## Picking one of the films that contain mercury by its electron affinity

We search 11 films that contain mercury for an electron affinity of 4.487 eV, allowing 0.040 eV either way. One candidate at a time, the electron affinity is calculated with PBEsol in VASP 6.6.1. Earlier calculations give us a starting point: the mean nearest-neighbour distance of each candidate, shown in the table below.

| candidate | crystal structure | film | mean nearest-neighbour distance (Å) |
|---|---|---|---|
| Mg2HgTe2Se(100) | Imm2 | 9.0 Å | 2.6684 |
| HgSe(11-20) | wurtzite | 6.5 Å | 2.6032 |
| HgSnN2(11-20) | R3m | 7.1 Å | 2.0499 |
| AlGaHgO4(11-20) | R3m | 6.3 Å | 1.8799 |
| Cd4HgSe4S(11-20) | R3m | 8.6 Å | 2.5587 |
| MgCdHgTe3(010) | Imm2 | 6.9 Å | 2.7652 |
| MgHg2Te3(100) | I-4m2 | 9.2 Å | 2.7634 |
| MgHgO2(11-20) | P3m1 | 10.1 Å | 1.9916 |
| CsHgSe(001) | – | 7 Å, Cs at the surface | 2.9594 |
| Cd3Hg3TeSe2S3(10-10) | P31m | 6.4 Å | 2.5163 |
| MgZnHg3Te5(100) | Imm2 | 9.1 Å | 2.7178 |

When choosing among films that contain mercury, it helps that a larger mean nearest-neighbour distance has mostly gone with a smaller electron affinity in earlier results for such crystals. We let this guide the search.

First up is MgHg2Te3(100). Its electron affinity is 4.184 eV. The result is below the target. We therefore move to a smaller mean nearest-neighbour distance and try MgZnHg3Te5(100) (2.7178 Å), which gives 4.117 eV. With MgZnHg3Te5(100) we ended up further from the target, contrary to the rule of thumb. Clearly mean nearest-neighbour distance does not decide everything, and we continue. We are too low, which points to a crystal with a smaller mean nearest-neighbour distance. With 2.6032 Å, HgSe(11-20) fits, and it gives 4.487 eV. So this crystal is the one we were searching for, and we can stop here.